For LaAlCu2O4 (C2/m), the aim was to find the pressure at which the lattice parameter b came to 3.15 Å, to within 0.01 Å. This was done by calculations with SevenNet-l3i5+D3(BJ), using SevenNet. Calculations could be performed at 0, 2.5, 5 and 10 GPa, and at these settings alone.

The value obtained in the first run, at 2.5 GPa, was 3.19 Å. The value obtained so far was too high. Since pressure usually shortens the lattice parameters, the next run used 5 GPa, which gave 3.14 Å.

This met the target: at 5 GPa, the value was 3.14 Å, after two runs in all. Exactly 3.15 Å would have required a setting of about 4.50 GPa, as interpolated between the runs.